Using Quantum ESPRESSO 7.5 with PBEsol, we calculate the formation energy of 10 crystals of space group R3 one at a time, until one reaches -2.507 eV/atom within 0.080 eV/atom. Below, each candidate is listed with its mean nearest-neighbour distance from earlier calculations.

```
candidate,mean nearest-neighbour distance (Å)
ScAl2BiO6,1.953
InFe3O6,1.938
LiNb2AgO6,1.959
ScIn3O6,2.098
Pd4Si3Ge,2.548
MgZn3Cd2O6,1.997
ScAlO3,1.929
MnFeCo6Si8,2.281
Mg2SiGeO6,1.853
TiCd2SnO6,2.021
```

Guiding the search is a trend seen earlier in crystals of space group R3, whose members with a larger mean nearest-neighbour distance mostly show a higher formation energy. A first run on MgZn3Cd2O6 yields -1.489 eV/atom. Above target, so we choose a smaller mean nearest-neighbour distance. Mg2SiGeO6 (1.853 Å) gives -2.536 eV/atom. That matches the target of -2.507 eV/atom, and the search among crystals stops here.